The task is to find the pressure at which Te (Pm-3m) has a volume per atom of 32.61 Å³, within 0.10 Å³. I use MACE-MPA-0 calculations in MACE 0.3.16 for it. The available runs cover 0, 1.5, 3 and 4.5 GPa, with nothing in between.

I start at 4.5 GPa and get 29.79 Å³.

At this point the result is too low, and pressure lowers the volume per atom. That points to 1.5 GPa, and the run there gives 31.52 Å³.

Going by a straight line through the last two points, the target lies at about -0.4 GPa. So I take 0 GPa, the nearest setting, which gives 32.62 Å³.

This meets the target 32.61 Å³ within the tolerance, so no further runs are needed.